# Finding the share of Co replaced by Au that gives FeCo7 (P4/mmm) a set distance to the site's neighbours

We calculate the distance to the site's neighbours of FeCo7 (P4/mmm) with PBEsol in VASP 6.6.1 at several values of the share of Co replaced by Au until it equals 2.562 Å within 0.006 Å. The calculations can be run at 0, 3.57, 7.14 and 14.29 % and at no other setting.

The run at 7.14 % comes out at 2.539 Å. The value falls short of the target. A second run at 0 %, to find the direction, gives 2.446 Å. Reversing direction, the run at 14.29 % gives 2.565 Å. This lies within the tolerance. Done after three runs. Interpolated, the value 2.562 Å itself lies at about 13.46 %.